# Matching a required in-plane stress of SnO2 (Pa-3) through the biaxial strain in the (111) plane

This search looked for the biaxial strain in the (111) plane that gave SnO2 (Pa-3) an in-plane stress of 3.73 GPa, within 0.50 GPa. The in-plane stress was calculated with CHGNet 0.3.0, using the chgnet package. Calculations could be done only for the settings -2, -1, +1 and +2 %, and no values between or beyond these were available.

The search began at +2 %, with a result of 5.06 GPa. At this point the value was too high. From physics, more stretching needs more tensile stress. Following this, -1 % was run next and gave -3.09 GPa.

Since the target fell between the values at -1 % and +2 %, I chose +1 %, which lies between them. This gave 2.57 GPa. The search ended without a suitable setting. The target of 3.73 GPa lay between the results for +1 % and +2 %, which are neighbouring settings, but neither result was within the tolerance. The closer one was +1 %, with 2.57 GPa, and a straight line between the two results reached the target at about +1.5 %.